## Finding the share of Ni replaced by Zn that gives MnNi6Pd (P4/mmm) a chosen lattice parameter a

The task here is to find the share of Ni replaced by Zn at which the lattice parameter a of MnNi6Pd (P4/mmm) comes to 3.588 Å, within 0.003 Å. We answer it by calculation with PET-OMat-S in UPET 0.3.1. We are restricted to the settings 0, 4.17, 8.33 and 16.67 %, since these are the only ones for which calculations can be run.

Starting at 4.17 %, we find 3.602 Å.

The value is too high. Since one run alone does not show which way to go, we make a second at 16.67 %, which gives 3.657 Å.

By a linear estimate from the two latest runs the target lies at about 1.0 %, so the next run is made at 0 %, the nearest setting available. It gives 3.587 Å.

The result meets the target of 3.588 Å within the tolerance, which ends the search after three runs.